For MgZnCd2Se4 (I-4), the question is which biaxial strain in the (001) plane gives a volume per atom of 27.89 Å³ within 0.05 Å³. Each run is a PET-OMat-S calculation in UPET 0.3.1. Calculations are available only at -2.4, -1.2, 0, +1.2 and +2.4 %.

The search begins at +1.2 % with a result of 27.69 Å³. The current result is too low, and stretching a crystal usually gives it more volume. The search therefore moves to +2.4 %. This gives 27.90 Å³. This is within the tolerance of the target, and the search ends after two runs.